### A search over biaxial strain in the (11-20) plane for a chosen mean nearest-neighbour distance of HfTi2N3 (P-3m1)

For HfTi2N3 (P-3m1), the question was at which biaxial strain in the (11-20) plane its mean nearest-neighbour distance would equal 2.146 Å, to within 0.001 Å. Runs with PBEsol in VASP 6.6.1 were made to answer it. The calculations were restricted to the settings -1.6, -0.8, 0, +0.8 and +1.6 %, and no other values were accessible.

At +1.6 %, the first run gave 2.149 Å. The result up to this point had been too high. As stretching a crystal usually moves its atoms apart, +0.8 % lay on the side that should correct this, and it gave 2.146 Å. The search was therefore finished, having reached 2.146 Å within the tolerance.